We look among 9 crystals that contain cadmium for one whose effective electron mass equals 0.179 mₑ to within 0.006 mₑ. Each candidate in turn receives a PBEsol calculation in FLEUR. A relaxation with r2SCAN precedes these calculations and fixes the crystal structures. Earlier calculations give the minimum direct gap of each candidate, as the following table lists.

```
candidate         structure  minimum direct gap (eV)
HfCdMoO6               P312                    2.340
CsCdBr3    cubic perovskite                    1.012
MgCdSeS                Pmm2                    1.522
Mg2ZnCdO4              P3m1                    0.794
Cd3SeS2                Imm2                    0.714
CdTe            zinc blende                    0.554
BeCdSeS                Pmm2                    1.433
YInCd2O5           P6_3/mmc                    0.974
AlCdNO               Pmc2_1                    1.480
```

For crystals that contain cadmium, previous results indicate that minimum direct gap and effective electron mass mostly rise together, so that a larger minimum direct gap points to a larger effective electron mass. This serves as a guide in the search.

The first candidate is CdTe, and its effective electron mass comes out as 0.049 mₑ.

This result is too low, so we turn to a crystal with a larger minimum direct gap: Cd3SeS2, whose minimum direct gap is 0.714 eV. It gives 0.084 mₑ.

The last two results, joined by a straight line, point to a minimum direct gap of about 1.148 eV. Of the candidates left, CsCdBr3 (1.012 eV) comes closest, and its calculation returns 0.140 mₑ.

A linear estimate from the last two results places the target near a minimum direct gap of 1.220 eV. We take BeCdSeS, the closest of those left at 1.433 eV, and obtain 0.176 mₑ.

The crystal therefore satisfies the condition, and the search stops here.